# Screening crystals of space group Cmmm for a target volume per atom

The aim is to find, among 14 crystals of space group Cmmm, one with a volume per atom of 13.037 Å³, to within 0.400 Å³. The volume per atom is calculated with r2SCAN in the unnamed code, one candidate at a time.

Known values of mean atomic mass for all candidates are as follows.

```
candidate    mean atomic mass (u)
Sc4GaInN6                    37.4
CoW7                        168.2
TaAl2                        78.3
LaSc3N4                      41.2
TaMoO4                       56.8
VWSi4                        57.9
Ca2NiH4                      20.4
GeSnO4                       42.6
BaCu3O4                      49.0
MoTeO6                       39.9
Ga2HgAs2                     98.0
Mg7ZnSe8                     54.2
Ba4MgZr5O15                  50.8
FeCoPt2                     126.2
```

For crystals of space group Cmmm, earlier data link a higher mean atomic mass to a larger volume per atom in most cases, and this steers the selection. First comes Ga2HgAs2. Its volume per atom is 20.813 Å³. Above target. Next is Ca2NiH4, whose mean atomic mass is lower, at 20.4 u. It returns 12.313 Å³. Drawing a straight line through the last two points gives a mean atomic mass of roughly 27.0 u. Nearest among the rest is Sc4GaInN6 (37.4 u), yielding 11.325 Å³. Against the rule of thumb, Sc4GaInN6 lands further from the target. The mean atomic mass alone does not decide the outcome, and the search goes on. As the value is below the target, VWSi4 is chosen next for its higher mean atomic mass of 57.9 u. It yields 13.034 Å³. The search ends with this crystal, which meets the target after four runs.